Using PET-OMat-S in UPET, we calculated the minimum optical phonon frequency of one candidate at a time, looking among 10 crystals of space group Cm for a value of 121.01 cm⁻¹ within 4.00 cm⁻¹.

Earlier calculations had given the bulk modulus for every candidate. These values are collected in the following table.

| candidate | bulk modulus (GPa) |
|---|---|
| AlIn6Sb7 | 41.13 |
| VMoH | 207.39 |
| Hf2Pt2SeS7 | 42.18 |
| MgMnTeSe | 54.95 |
| HfVSi8C10 | 192.83 |
| Zn5HgTe5S | 42.83 |
| Ti3VO8 | 165.05 |
| AlNiCu | 142.00 |
| Si2Ge3Sn5 | 46.49 |
| In5BP6 | 66.59 |

Earlier data on crystals of space group Cm showed a higher bulk modulus mostly paired with a higher minimum optical phonon frequency. The next candidate was chosen with this in mind. The search started with MgMnTeSe. Its minimum optical phonon frequency was 45.43 cm⁻¹. The value lay below the target, so the search moved to a higher bulk modulus. For AlNiCu, with 142.00 GPa, the calculation gave 106.80 cm⁻¹. A straight line through the last two results put the target at a bulk modulus of about 162.16 GPa. Of the remaining candidates, Ti3VO8 came nearest, at 165.05 GPa, and gave 122.44 cm⁻¹. The result was within the tolerance of the target, which identified this crystal as the one sought.